This search varies the biaxial strain in the (010) plane for WMo3S8 (Imm2). The target is an effective hole mass of 1.17 mₑ, give or take 0.01 mₑ. The calculations use GFN1-xTB in tblite. The crystal structures were relaxed beforehand with PBE+D3(BJ). Runs are possible only at -2, -1, +1 and +2 %.

At -2 %, the first run yields 1.29 mₑ.
The first run at an extreme setting gave a value that was too high. This leaves settings on one side only. We therefore try +1 %. The result is 1.21 mₑ.
Drawing a straight line through the last two results gives about +2.5 %. The nearest setting we can use is +2 %. There the value is 1.17 mₑ.
This falls within the tolerance of the target value, 1.17 mₑ. The search ends after three runs.